Question: at which strain along [111] under uniaxial stress does the uniaxial stress of Li3Cd (Fm-3m) reach 0.60 GPa, within 0.07 GPa? We answer this with PET-OMAD-S calculations in UPET. Runs can be done at -1.5, -0.75, +0.75 and +1.5 % and nowhere else. Any answer has to come from one of these settings.

At -0.75 %, the first calculation gives -0.36 GPa. The last result is too low. The relevant physics is that more stretching needs more tensile stress. +0.75 % lies on the side this suggests. Its result is 0.32 GPa. From a linear estimate, the target lies at about +1.37 %. We pick +1.5 %, the nearest available setting, and get 0.64 GPa. This meets the target. At +1.5 %, the value is 0.64 GPa, after three runs in total.

Here is the full list of runs. The order is the order in which they were made.

```
strain (%)	uniaxial stress (GPa)
-0.75	-0.36
0.75	0.32
1.5	0.64
```